## HfRe2 (P6_3/mmc): the share of Hf replaced by Zr for a given formation energy

The question is which share of Hf replaced by Zr brings the formation energy of HfRe2 (P6_3/mmc) to -0.453 eV/atom within 0.002 eV/atom. It is answered by runs with r2SCAN in VASP. Results can be obtained at 0, 25, 50, 75 and 100 % only.

The search begins at 75 %, which gives -0.437 eV/atom. The result is too high, and one run cannot show the direction. So the next run is at 25 %, which gives -0.453 eV/atom. This is within the tolerance of the target. The search ends with two runs in total.